Which of 9 crystals that contain palladium has an elastic constant C11 of 300.93 GPa, within 7.00 GPa? To find out, the elastic constant C11 is calculated with MACE-MPA-0 in MACE 0.3.16 for one candidate at a time.

For each candidate, the formation energy is already known from earlier calculations, and we list it below.

| candidate | structure | formation energy (eV/atom) |
|---|---|---|
| PdRuGe | P6_3/mmc | −0.126 |
| Au3Pd3Sn2 | P-6m2 | −0.266 |
| PdIr | P4/mmm | 0.196 |
| In4CuPd | I422 | −0.210 |
| Ni3PdSi4 | R3 | −0.413 |
| ZnNiPd2 | P4/mmm | −0.253 |
| Co4Pd | I4/mmm | 0.050 |
| AlPd8 | I4/mmm | −0.302 |
| Ni3Pd2 | R-3m | 0.074 |

Earlier results for crystals that contain palladium show that those with a higher formation energy mostly have a higher elastic constant C11. We use this to guide the choice among the candidates.

1. We begin with AlPd8, whose elastic constant C11 comes out at 236.45 GPa.
2. We are below the target, so a crystal with a higher formation energy comes next. For In4CuPd, with −0.210 eV/atom, the value is 101.53 GPa.
3. Here the rule of thumb fails, since In4CuPd lies further from the target than before. Other factors besides the formation energy play a part, and the search continues. We are below the target, so a crystal with a higher formation energy comes next. For Ni3Pd2, with 0.074 eV/atom, the value is 300.29 GPa.

This value lies within the tolerance of the target, so this crystal is the one we were looking for.